For FeNiSi2 (P2_1), the mean nearest-neighbour distance is to be brought to 2.259 Å, within 0.003 Å, by choosing the biaxial strain in the (001) plane. Calculations with LDA in CP2K at different settings settle the question. Here the available settings are -4.5, -3, -1.5 and 0 %, and results exist for no others.

The first run, at 0 %, gives 2.272 Å. As the value we have is too high, we use the fact that stretching a crystal usually moves its atoms apart to decide where to go next. This points to -1.5 %, for which the calculation gives 2.257 Å. That is close enough to the target, and the search is complete after two runs. An interpolation between the runs puts exactly 2.259 Å at roughly -1.30 %.